The aim is to find the thickness of a film with (100) faces at which Ni5Pd (C2/m) has a work function of 4.544 eV, within 0.009 eV. Each run is a PBEsol calculation in the unnamed plane-wave code. No settings other than 3.8, 7.5, 11.3 and 15.1 Å can be run.

A first calculation at 15.1 Å yields 4.733 eV. Too high at the extreme setting, so the next run moves inward. At 11.3 Å the result is 4.695 eV. Moving further the same way, to 7.5 Å, gives 4.660 eV. The change was in the right direction but too small. A run further on, at 3.8 Å, yields 4.546 eV. This matches the target within tolerance. Four runs in total.